We want the strain along [001] under uniaxial stress at which TiAl2Ni (I4/mmm) has a Fermi velocity of 2.165 ×10⁵ m/s, give or take 0.006 ×10⁵ m/s, and find it with PBE in FLEUR MaX-R8.1. We can run calculations at 0, +1.5, +3 and +4.5 % and at no other settings.

We start at 0 %, which gives 2.151 ×10⁵ m/s. The first run used the setting at one end of the range, and its value came out too low. That leaves only the settings on one side, so +1.5 % is tried next. It gives 2.165 ×10⁵ m/s. That is within the tolerance, and the search is complete.